# Which of the crystals of three elements has the minimum direct gap we need

Which of these 14 crystals of three elements has a minimum direct gap of 9.502 eV, to within 0.300 eV? We work through them one at a time with HSE06+D3(BJ) in VASP. Keep in mind that the geometries were taken from a PBEsol relaxation done beforehand.

Below is the mean atomic mass of each candidate, known before the search starts.

```
candidate  structure  mean atomic mass (u)
ZnSnAs2        I-42d                 83.48
Na3SbSe4       I-43m                 63.33
GaInAs2         P3m1                 83.60
GaInO3           R-3                 46.51
Zn5SnS6         P3m1                 53.16
AlInO3           R3c                 37.96
Al5Sb2P3       I-4m2                 47.14
Al2Ga3Sb5       Imm2                 87.19
KHF2          I4/mcm                 19.53
CdHg2Te3        Imm2                149.40
Mg2SiO4       spinel                 20.10
K3BiO3         P2_13                 53.47
Al2AsP           R3m                 39.96
Hg3SeS2        I-4m2                124.14
```

To pick candidates we lean on earlier results for crystals of three elements: those with a higher mean atomic mass mostly have a smaller minimum direct gap. First up is Al2Ga3Sb5, with a result of 1.328 eV. To bring the value up we choose a lower mean atomic mass: KHF2 has 19.53 u and gives 9.377 eV. That is within the tolerance, so this is the crystal we were looking for.